## Reaching a set in-plane stress in ZrNiGe2 (Pmn2_1) by varying the biaxial strain in the (010) plane

Which biaxial strain in the (010) plane puts the in-plane stress of ZrNiGe2 (Pmn2_1) at −4.3 GPa, within 0.4 GPa? Calculations with PBEsol in GPAW settle it. Runs are only available at -2, -1, +1 and +2 %.

At −1 % the result is −2.2 GPa.

Since more stretching needs more tensile stress and the value so far is too high, −2 % is the next setting to try. It gives −4.3 GPa. That is within the tolerance, so the search stops here.